This section describes a search among 10 crystals that contain ruthenium for an elastic constant C13 of 139.33 GPa (tolerance 3.00 GPa). Candidates were calculated sequentially with PBE in SIESTA. Each candidate's formation energy is already known from earlier calculations, and the values are tabulated as follows.

```
candidate,structure,formation energy (eV/atom)
Ir3RuO8,R-3,-0.855
NiRu,P4/mmm,0.164
NbCoRu2,P4/mmm,-0.130
HgRu2Si,P4/mmm,-0.220
TaCo2Ru,P4/mmm,-0.198
CoRu2W,P4/mmm,-0.011
TiAlIrRu,P4mm,-0.916
LiRuN,P6_3mc,-0.242
Cr2FeRuN,P4/mmm,-0.147
NbAlCoRu,P4mm,-0.421
```

For crystals that contain ruthenium, earlier calculations indicate that the elastic constant C13 is mostly higher where the formation energy is higher. This relation informed the order in which candidates were examined.

Starting with NbCoRu2, the calculated elastic constant C13 is 215.23 GPa. This is too high, so a crystal with a lower formation energy was chosen next: NbAlCoRu, with a formation energy of -0.421 eV/atom. It gives 146.09 GPa. Since the result is too high, a candidate with a lower formation energy was selected, namely Ir3RuO8 (-0.855 eV/atom), which gives 186.82 GPa. That Ir3RuO8 lies further from the target than expected shows that the formation energy is not all that matters. Being above the target, this result points to a lower formation energy. TiAlIrRu, with -0.916 eV/atom, was therefore calculated next and gives 137.27 GPa. This crystal meets the requirement, and no further candidates were examined.